Using GPAW with GLLB-SC, the band gap is calculated for one candidate at a time, to find which of 11 crystals that contain lead has a value of 4.22 eV, within 0.10 eV. For the relaxation of the crystal structures, PBEsol was used, a different method from the one behind these values.

The following table gives the mean atomic mass of all candidates, which is known beforehand.

| candidate | structure | mean atomic mass (u) |
|---|---|---|
| HfPbO3 | P4mm | 87 |
| CdPb4SeS4 | Cm | 115 |
| ZrSnPb2O6 | P4mm | 72 |
| PbZrO3 | cubic perovskite | 69 |
| BePb4SeS4 | Cm | 105 |
| Pb3SeS2 | Immm | 127 |
| HfAl2PbO6 | R32 | 54 |
| Zn3PbTe2Se2 | Cm | 102 |
| HgPb5Te5S | Cm | 159 |
| PbTiO3 | P4mm | 61 |
| CsPbI3 | I4/mcm | 144 |

Among crystals that contain lead, the band gap has mostly been found to decrease as the mean atomic mass becomes higher in earlier results, so this helped decide which candidate to try next.

1. The first calculation is for HgPb5Te5S and gives 1.28 eV.
2. The value is too low. The next choice is therefore HfPbO3, which has a lower mean atomic mass of 87 u, and its result is 4.31 eV.

With this value inside the tolerance, this crystal is the one that was looked for.